Finding a crystal with a given substitution energy among germanium-doped crystals

Which of 11 germanium-doped crystals has a substitution energy of 2.04 eV, within 0.10 eV? To find out, we calculate the substitution energy with r2SCAN in the unnamed plane-wave code for one candidate after another. We already have the change in volume per atom of every candidate from earlier calculations. These values are:

\begin{tabular}{lrrr}
\hline
candidate & crystal structure & defect & change in volume (\%) \\
\hline
TiAlCu2 & Heusler & Ge-doped, cell of 32 atoms & 0.0 \\
MgGa2SiN4 & I-42m & Ge-doped, cell of 40 atoms & 0.9 \\
ZnIn2SnAs4 & I-42m & Ge-doped, cell of 32 atoms & 0.0 \\
ZnCdAs4 & F222 & Ge-doped, cell of 24 atoms & 0.2 \\
Ga2Ag2TeS3 & C2 & Ge-doped, cell of 32 atoms & 1.1 \\
Ba2In2O5 & Ima2 & Ge-doped, cell of 36 atoms & -2.5 \\
TaC & rock salt & Ge-doped, cell of 54 atoms & 2.1 \\
TiNbAl6 & C2/m & Ge-doped, cell of 24 atoms & -0.4 \\
HfCoNiSi2 & C2/m & Ge-doped, cell of 30 atoms & 0.7 \\
Ga2TeS2 & I4\_1md & Ge-doped, cell of 30 atoms & 0.5 \\
TiAlCo2 & Heusler & Ge-doped, cell of 32 atoms & 0.1 \\
\hline
\end{tabular}

We rely on a trend seen in earlier results for germanium-doped crystals. Those with a larger change in volume per atom mostly have a higher substitution energy.

We start with Ge-doped ZnCdAs4. Its substitution energy is 1.28 eV. The value lies below the target. The next candidate, Ge-doped MgGa2SiN4, has a larger change in volume per atom of 0.9 % and yields 2.99 eV. Drawing a straight line through the last two results, we expect the target near a change in volume per atom of 0.5 %. Ge-doped Ga2TeS2, with 0.5 %, is the nearest remaining candidate and gives 2.04 eV. That matches the target of 2.04 eV, so this crystal is the one sought.